Share of Ga replaced by Al required for a target density in GaInSb2 (C222)

To find the share of Ga replaced by Al giving GaInSb2 (C222) a density of 5.633 g/cm³ (tolerance 0.030 g/cm³), a series of PBEsol calculations was run in VASP. Permitted settings for the runs: 0, 33.3, 66.7 and 100 %.

A first calculation at 33.3 % yields 5.425 g/cm³. The value is too low, and the direction of change is not yet known, so a second run is made at 100 %, giving 5.025 g/cm³. Reversing the direction, a run at 0 % gives 5.636 g/cm³. This is within the tolerance, and the search ends.